At which pressure does the maximum zone-centre phonon frequency without LO shift of PbTe (rock salt) reach 52.8 cm⁻¹, within 1.0 cm⁻¹? Calculations with PBEsol in VASP are used to answer this. Calculations are available at 0, 1, 2 and 3 GPa and at no other settings.

At 0 GPa, the starting point, the result is 44.1 cm⁻¹. The first run was placed at one end of the range of settings, and its result came out too low. Only settings on one side are left to try, so the search moves to 2 GPa, which gives 59.4 cm⁻¹. Fitting a straight line to the last two runs gives an estimate of about 1.1 GPa for the target. With 1 GPa as the nearest available setting, the result is 52.5 cm⁻¹. That is close enough to the target of 52.8 cm⁻¹, so no further run is needed.